The lattice parameter c of ZrTiNb4N6 (C2) should come to 5.3743 Å, within 0.0030 Å. Runs with PET-OMat-S in UPET search for the pressure that gives it. Runs are possible only at 0, 3, 6 and 9 GPa.

The first run, at 0 GPa, gives 5.3926 Å. Because pressure usually shortens the lattice parameters, a value that is too high points to 6 GPa as the next setting. It gives 5.3530 Å. From the last two runs, a straight line points to about 2.8 GPa. Running at the nearest setting, 3 GPa, gives 5.3723 Å. The result is within tolerance, which ends the search after three runs.